We looked among 9 crystals that contain titanium for one whose density of states near the Fermi level came to 0.32 states/eV per atom, within 0.02 states/eV per atom, calculating one candidate after another with PBE+D2 in Quantum ESPRESSO. The atomic positions and cells came from an earlier relaxation with PBE. Each candidate's mean atomic mass was already available and is listed below.

\begin{tabular}{lrr}
\hline
candidate & structure & mean atomic mass (u) \\
\hline
TiAlCo2 & P4/mmm & 48.18 \\
TiMo7 & P2/m & 89.94 \\
TiNbCN & R3m & 41.70 \\
Ti2MnFe & P4/mmm & 51.63 \\
TiMoH & Cm & 48.27 \\
TiNbRu2 & Pmma & 85.73 \\
TiMoN2 & P-6m2 & 42.96 \\
TiAlMo6 & Pm-3 & 81.32 \\
TiSi & Pnma & 37.98 \\
\hline
\end{tabular}

The choice of candidates drew on a pattern seen earlier in crystals that contain titanium: where the mean atomic mass was higher, the density of states near the Fermi level was mostly higher as well.

The search began with TiMoH, which gave 0.75 states/eV per atom. Too high, and the search moved to a lower mean atomic mass, choosing TiNbCN (41.70 u), which gave 0.35 states/eV per atom. With the result too high, the next pick was TiSi, whose mean atomic mass was lower at 37.98 u. It gave 0.31 states/eV per atom. With that result, the search had found its crystal after three runs.